## Finding a crystal with a chosen band gap among crystals that contain tin

Which of 13 crystals that contain tin has a band gap of 2.83 eV, within 0.10 eV? The band gap is calculated for one candidate at a time with WC in GPAW 26.7.0. All structures used here had previously been relaxed with PBEsol.

Below, each candidate is listed with its mean atomic mass, which is known beforehand.

```
candidate,structure,mean atomic mass (u)
CdGe2SnN4,Cm,54
SnSe,rock salt,99
TiVCo4Sn2,P4/mmm,71
Cu3Ag3Sn2,Pm,94
CaCdSn,P-62m,90
Si7Sn9,Pm,79
AuPd5Sn2,Amm2,121
Mg4Si2GeSnN8,P1,29
ZrHfSn2O6,P4/mmm,60
Sr2ZrSnO6,P4/mmm,48
Si2GeSnO8,Cmm2,31
HfSiGeSnO8,Imm2,44
Hf3SnO8,P-4m2,65
```

Earlier results for crystals that contain tin show that those with a higher mean atomic mass mostly have a smaller band gap. This guides the choice of the next candidate.

For the first candidate, HfSiGeSnO8, the result is 1.96 eV. Since the value is too low, the search turns to a lower mean atomic mass, choosing Mg4Si2GeSnN8 (29 u). It gives 2.78 eV. This is the crystal the search was looking for, found after two runs.